## Finding the strain along [100] under uniaxial stress that gives AlB3N4 (Pm) a target transverse strain

For AlB3N4 (Pm), I want the strain along [100] under uniaxial stress that puts the transverse strain at 0.197 %, within 0.020 %. The runs use rev-vdW-DF2 in VASP 6.6.1. I can give results for -2, -1, +1 and +2 % only, since these are the settings at which runs are possible.

I start at +2 %, which gives -0.289 %. The last result was too low. Since a crystal that is stretched in one direction usually shrinks across it, the target lies toward +1 %, and that run gave -0.137 %. A linear estimate gives about -1.2 %. The nearest setting to that is -1 %, where the result is 0.114 %. A linear estimate from the last two runs puts the target near -1.7 %, so I run at -2 %, the closest available setting. It gives 0.187 %. This is within the tolerance, so I stopped after four runs.

I collect the runs from this section in the following table, in chronological order.

```
strain (%)  transverse strain (%)
2                          -0.289
1                          -0.137
-1                          0.114
-2                          0.187
```